Screening films that contain niobium for a prescribed ionisation energy

Among 14 films that contain niobium, we look for one with an ionisation energy of 7.62 eV within 0.10 eV. The ionisation energy is calculated for one candidate at a time with PBEsol in Quantum ESPRESSO. Earlier calculations provide the band gap for every candidate. The following table collects these values.

| candidate | crystal structure | film | band gap (eV) |
|---|---|---|---|
| MgTaNbO6(100) | P-42_1m | 7.1 Å | 2.8 |
| HfNbO4(100) | P-42_1m | 9.6 Å | 0.4 |
| NbGaO4(100) | C2/m | 11.9 Å | 3.3 |
| HfNb2O6(001) | P4_2/mnm | 4.5 Å | 1.6 |
| Li2TaNbO6(11-20) | R-3 | 7.7 Å | 2.8 |
| Li2NbSbO6(010) | Amm2 | 13.3 Å | 1.7 |
| LaNbO4(001) | I4_1/a | 5.7 Å | 4.2 |
| NbVO5(010) | Cm | 7.4 Å | 2.0 |
| Na2TaNbO6(11-20) | R-3 | 11.0 Å | 2.8 |
| LiNbS3(11-20) | R-3 | 12.3 Å | 1.0 |
| ScNbO4(100) | Pmn2_1 | 10.2 Å | 2.5 |
| NbNO(010) | P2_1/c | 5.0 Å | 0.9 |
| NbAlO4(100) | C2/m | 11.6 Å | 3.4 |
| Nb2SeCO2(100) | P2_1 | 5.4 Å | 1.0 |

Earlier results are available for films that contain niobium. They show that the ionisation energy mostly rises with the band gap, so a larger band gap points to a higher ionisation energy. This guides the selection.

The search starts with Li2TaNbO6(11-20), which gives 6.96 eV. This result is too low, so the next candidate should have a larger band gap. It is NbGaO4(100), with a band gap of 3.3 eV, and gives 7.72 eV. This value is within the tolerance. The search ends with this crystal, after two runs.